This page tracks a search for the biaxial strain in the (11-20) plane that brings the minimum direct gap of ZnS (wurtzite) to 2.239 eV within 0.005 eV, with each run done in VASP 6.6.1 at the rev-vdW-DF2 level. Structure relaxation was done separately with PBEsol before the calculations shown here. The settings open to us are -3, -2, -1 and 0 %, and no runs are possible in between.

Starting from 0 %, the result is 2.202 eV.

The first run used the setting at the very end of the range, and its result came out too low. That leaves only the settings on one side of it, so the next run used -1 %, which gave 2.241 eV.

That is close enough to the target of 2.239 eV, and no further runs are needed.

By interpolation between the runs, exactly 2.239 eV corresponds to about -0.95 %.